One at a time, 10 crystals that contain magnesium are examined with LDA (VWN) in FLEUR MaX-R8.1 to find a crystal whose minimum direct gap comes to 1.38 eV, within 0.09 eV. The atomic positions and cell shapes come from a prior relaxation at the PBEsol level.

The candidates are listed below together with their mean atomic mass, which is known beforehand.

\begin{tabular}{lr}
\hline
candidate & mean atomic mass (u) \\
\hline
Mg3ZnO4 (R-3m) & 25.29 \\
MgH2 (Pnma) & 8.77 \\
MgZn2SeS2 (P3m1) & 49.69 \\
Mg4SiPbO8 (F-43m) & 32.89 \\
MgZn2S3 (P3m1) & 41.87 \\
KMgAs (P4/nmm) & 46.11 \\
Mg3HgSe2S2 (Cmm2) & 61.95 \\
Ba2MgWO6 (Fm-3m) & 57.88 \\
Mg2ZnO3 (I4/mmm) & 27.00 \\
MgCdTeS (P3m1) & 74.09 \\
\hline
\end{tabular}

For crystals that contain magnesium, earlier work suggests a general tendency: where the mean atomic mass is higher, the minimum direct gap is mostly smaller. The search makes use of this.

The first calculation, for Ba2MgWO6, yields 2.90 eV. Since the value is too high, the next candidate should have a higher mean atomic mass. MgCdTeS, with 74.09 u, gives 0.45 eV. The target should lie near a mean atomic mass of 67.94 u, by a straight line through the last two results. Mg3HgSe2S2 has 61.95 u, the nearest value left. The calculation gives 1.37 eV. That matches the target of 1.38 eV, so this crystal is the one being looked for.